Volume per atom of PbTiO3 (P4mm) as a function of biaxial strain in the (110) plane

The task is to find the biaxial strain in the (110) plane at which the volume per atom of PbTiO3 (P4mm) reaches 12.264 Å³, within 0.030 Å³. LDA calculations in CP2K provide the answer. We can run calculations only at -1.6, -0.8, 0, +0.8 and +1.6 %.

At -1.6 %, the first run yields 11.853 Å³.

The current result is too low, and stretching a crystal usually gives it more volume. The search therefore tries 0 % next and obtains 12.123 Å³.

A straight line through the last two runs reaches the target at about +0.84 %. The nearest available setting is +0.8 %, which gives 12.262 Å³.

The target is met at +0.8 %, where the value is 12.262 Å³. The search uses three runs.